Among 11 crystals of space group I-4m2, which reaches a formation energy of −0.5764 eV/atom to within 0.0400 eV/atom? GPAW calculations with PW91, one candidate at a time, will tell. For every candidate, the mean nearest-neighbour distance is already available from previous calculations and is listed below.

| candidate | mean nearest-neighbour distance (Å) |
|---|---|
| Al3As2P | 2.438 |
| Al3SbAs2 | 2.530 |
| In3As2P | 2.628 |
| SiPb | 2.901 |
| In3SbAs2 | 2.714 |
| Al3As2N | 2.232 |
| Ga3SbAs2 | 2.541 |
| Al2InSb2As | 2.637 |
| Al2GaSb2As | 2.599 |
| Si2Ge3C | 2.261 |
| Ga3As2P | 2.453 |

Guide for the choice: in earlier results for crystals of space group I-4m2, the formation energy was mostly higher where the mean nearest-neighbour distance was larger. First run: Al2GaSb2As, giving −0.2764 eV/atom. The result is above the target. We move to a smaller mean nearest-neighbour distance and take Al3As2P (2.438 Å), which gives −0.5739 eV/atom. This crystal matches the target value −0.5764 eV/atom, so the search stops after two runs.